This search looks for the share of Ga replaced by Al that gives Ga2O3 (C2/m) a volume per atom of 10.050 Å³, within 0.060 Å³. Each run is a calculation with PET-MAD-S 1.6 in UPET. The calculations could be run only at 0, 25, 50, 75 and 100 %.

We start at 25 %. The result is 10.178 Å³. The result lies above the target. A second run, at 75 %, is needed to find the direction. It yields 9.690 Å³. The runs at 25 % and 75 % bracket the target. A run at 50 %, in between, gives 10.010 Å³. This meets the target closely enough, and the search ends.